This search looks for the pressure that gives NaAsTe2 (P4/mbm) a density of 6.20 g/cm³, allowing 0.04 g/cm³. All runs are done in VASP 6.6.1 with PBEsol. For this search, runs are limited to 0, 1.5, 3 and 4.5 GPa.

The first run, at 1.5 GPa, gives 5.97 g/cm³.

3 GPa is chosen next because the value so far is too low and pressure raises the density. It gives 6.18 g/cm³.

The result matches 6.20 g/cm³ within the tolerance. The search ends here.